Finding the biaxial strain in the (001) plane that gives GaIn3N4 (Pm) a chosen minimum direct gap

Wanted is the biaxial strain in the (001) plane at which the minimum direct gap of GaIn3N4 (Pm) comes to 0.363 eV, give or take 0.004 eV. The answer comes from calculations with r2SCAN in VASP. Runs are possible only at -2, -1, 0, +1 and +2 %.

The first run is at +2 % and gives 0.207 eV. The first run used an end setting. Its result is too low. So the remaining candidates all lie on one side. The run at 0 % comes next. It yields 0.347 eV. The last step went the right way, but not far enough. The next run goes further, to -1 %. It gives 0.365 eV. This is within the tolerance. The search ends.